For SnSe2 (single layer), I need the biaxial strain in its plane that brings the mean nearest-neighbour distance to 2.757 Å, within 0.002 Å. The runs use PBE in ABINIT. The available settings are -1.2, 0, +1.2 and +2.4 %, and nothing in between.

First run, at 0 %: 2.744 Å. The value so far is too low. Since stretching a crystal usually moves its atoms apart, I moved to +1.2 %, which gave 2.757 Å. That is within the tolerance, so I stop here.